## A crystal with a wanted formation energy among crystals of 5 elements

Among 13 crystals of 5 elements, we search for one with a formation energy of -1.9485 eV/atom within 0.1000 eV/atom, calculating each candidate separately with PBEsol in VASP 6.6.1. From earlier calculations we already have the volume per atom for every candidate:

```
candidate       structure  volume per atom (Å³)
Zn4Si2GeSnO12          R3                   9.9
AlGa2InSb3As           Cm                  28.6
Al2Ga5InSb2P6          Pm                  22.8
LiLaTiNbO6          F-43m                  12.0
Al2Ga4SbAs4P           C2                  23.2
AlInCdTe2S2            C2                  28.5
Cd3Hg3TeSe2S3        P31m                  27.8
CsRbZrI3Br3            C2                  38.5
ZnCu2SnSeS3            P1                  20.2
Zn2Hg2TeSe2S         P3m1                  26.0
Al3Ga2In6BSb12         P1                  30.6
Sc2AlGa3P5N          P31m                  20.0
CaZrHfPbO6          F-43m                  13.8
```

Earlier results for crystals of 5 elements show that those with a larger volume per atom mostly have a higher formation energy. This guides the choice of the next candidate.

For ZnCu2SnSeS3, the first candidate, the result is -0.4544 eV/atom. To bring the result down, the search picks a crystal with a smaller volume per atom: Zn4Si2GeSnO12 (9.9 Å³). It gives -1.9099 eV/atom. Here we have found the crystal in question, and no further run is needed.